The search looks among 13 crystals of four elements for one with an effective hole mass of 2.910 mₑ, within 0.100 mₑ. Each candidate is calculated in turn with PBE in VASP 6.6.1.

The minimum direct gap of every candidate is known from earlier calculations. It is listed in the following table.

```
candidate            minimum direct gap (eV)
CsCdI2Cl (Pmmm)                        1.738
CaTi2PbO6 (Cmcm)                       1.282
NaSn2BiO6 (C2/m)                       2.155
ZrTiSn2O8 (I-4)                        2.414
Ge2CSO (Cc)                            1.627
Cd3PbSe2S2 (Pm)                        1.320
Sc3GaInN5 (R3m)                        1.749
Hf2SiGeO8 (C2/m)                       1.545
Mg3PbTe2Se2 (R3m)                      1.294
Mg3Zn2Pb3S8 (C2/m)                     1.415
Ti2Ge3SnO9 (P4/mmm)                    2.103
Sc2AlGaN4 (P2/m)                       1.124
SrAgSeCl (P4/nmm)                      1.084
```

For crystals of four elements, earlier results link a larger minimum direct gap with a larger effective hole mass in most cases. The choice of the next candidate followed this rule. Cd3PbSe2S2 is calculated first. Its effective hole mass comes out as 0.893 mₑ. The result is below the target. So the next candidate has a larger minimum direct gap: Ti2Ge3SnO9, at 2.103 eV. It gives 1.359 mₑ. The value is too low. The search moves to a larger minimum direct gap. ZrTiSn2O8, with 2.414 eV, gives 2.921 mₑ. The crystal meets the condition. The search took three runs.